**Maximum zone-centre phonon frequency without LO shift of MgSiO3 (R3c) versus strain along [0001] under uniaxial stress: search for a target value**

The aim is to find the strain along [0001] under uniaxial stress at which the maximum zone-centre phonon frequency without LO shift of MgSiO3 (R3c) reaches 822.02 cm⁻¹, within 2.00 cm⁻¹. Calculations with PBE in VASP 6.6.1 are used. The available settings are limited to -3, -1.5, 0, +1.5 and +3 %.

Starting at 0 %, the result is 808.57 cm⁻¹. This is too low, and one run does not show which way to go. A second run at +3 % gives 787.42 cm⁻¹. A straight line through the last two runs reaches the target at about -1.9 %. The nearest available setting, -1.5 %, gives 820.67 cm⁻¹. The result meets the target of 822.02 cm⁻¹ within tolerance, so the search stops here, after three runs.